## Candidate search for a given shear modulus among crystals that contain indium

The question is which of 13 crystals that contain indium reaches a shear modulus of 20 GPa within 2 GPa. Calculations with SevenNet-0 in SevenNet address one candidate at a time. The table below lists the volume per atom of every candidate, taken from earlier calculations.

```
candidate	structure	volume per atom (Å³)
La2AlInO6	R-3	12.8
InGe	zinc blende	30.3
In2Os2O7	Fd-3m	11.9
GaIn4As4P	Imm2	27.6
LuAlGaInO6	Cm	12.0
In2CuAu3	P4mm	18.7
GaIn2P3	Cc	24.3
InNiCuPd	Pmmm	14.6
In3TlN4	P3m1	16.6
AlInCu2O4	R-3m	12.2
InBi2	P6/mmm	31.3
CaIn2AsP	P6_3mc	26.5
In3As2P	C222_1	28.3
```

For crystals that contain indium, earlier results indicate that shear moduli mostly fall as volumes per atom rise. Candidates are chosen accordingly.

The first candidate is InGe, with a shear modulus of 12 GPa.

The value is too low. GaIn4As4P, with a smaller volume per atom of 27.6 Å³, comes next and gives 20 GPa.

This crystal is the one sought. Search complete.